## Picking a crystal by band gap among crystals that contain germanium

We search 12 crystals that contain germanium for a band gap of 2.7 eV, within 0.2 eV, using PBE0 calculations in VASP, one candidate after another. The crystal structures were relaxed beforehand with PBEsol, a different method from the one used for these values.

Below, the known mean atomic mass of each candidate is listed:

```
candidate	structure	mean atomic mass (u)
Hf2NiPtGe2	P-4m2	126
Ti2Ni2SiGe	P-4m2	52
Si3Ge2Sn	Imm2	58
ZnAu2GeS4	I-42m	83
Ge3C5	P-43m	35
GeSiC2	P3m1	31
SiGeO4	F-43m	27
Si2GeS6	C2	36
SiGeO4	Pmmm	27
Zr3Ge3N8	R3	43
SiGe4SnN8	Pm	39
Si5Ge2Sn	Cm	51
```

For crystals that contain germanium, the mean atomic mass and the band gap mostly move in opposite directions in earlier results, with a higher mean atomic mass going with a smaller band gap. The choice below follows this. We start with Ti2Ni2SiGe. Its band gap comes out as 1.6 eV. The result is too low, so the search moves to a lower mean atomic mass. For Ge3C5, with 35 u, the value is 2.7 eV. That is within the tolerance, so this crystal is the answer, found after two runs.